The task is to find the thickness of a film with (11-20) faces at which the work function of LuSi2 (P6/mmm) reaches 3.982 eV, within 0.030 eV. We answer it with PBE calculations in GPAW 26.7.0. Calculations are available only at 4.1, 6.1, 8.2 and 10.2 Å, so the answer has to be chosen from among these settings.

We begin at 6.1 Å and obtain 4.082 eV. Since the result is too high and a single point gives no direction, a second run at 10.2 Å is needed. It yields 3.869 eV.

The target now lies between the results at 6.1 Å and 10.2 Å, so the next run is at 8.2 Å, between the two. It gives 3.985 eV. This is within the tolerance, so the search ends here after three runs.